The question addressed is at which strain along [100] under uniaxial stress the volume per atom of Si3C2 (Cm) comes to 11.83 Å³, within 0.01 Å³. It is answered with Tersoff calculations in LAMMPS. Runs are restricted to -3.6, -2.4, -1.2 and 0 %.

At 0 %, a value of 11.96 Å³ is obtained in the first run. The value obtained so far is too high. Since stretching a crystal usually gives it more volume, -1.2 % was run next, and 11.90 Å³ was obtained. By linear estimate, the target should be reached at about -2.6 %. The next run is therefore made at -2.4 %, which gives 11.83 Å³. The target of 11.83 Å³ is thereby met within the tolerance. No further runs are needed.